**FeCO3 (R-3c): tuning the density through the biaxial strain in the (0001) plane**

The target is a density of 4.115 g/cm³ for FeCO3 (R-3c), with a tolerance of 0.005 g/cm³. The setting to be varied is the biaxial strain in the (0001) plane. All runs use PBEsol in VASP 6.6.1. The choice of setting is limited. A run can be made at -1.6, -0.8, 0, +0.8 and +1.6 % only.

The first run, at 0 %, gives 4.093 g/cm³. So far the result is too low. It is known that stretching a crystal usually lowers its density. The search therefore moves to -1.6 %. The value there is 4.143 g/cm³.

A straight line through the two latest results suggests about -0.70 %. Since -0.8 % is the nearest setting, we run there. It gives 4.118 g/cm³. The result is close enough to 4.115 g/cm³. The search is complete after three runs.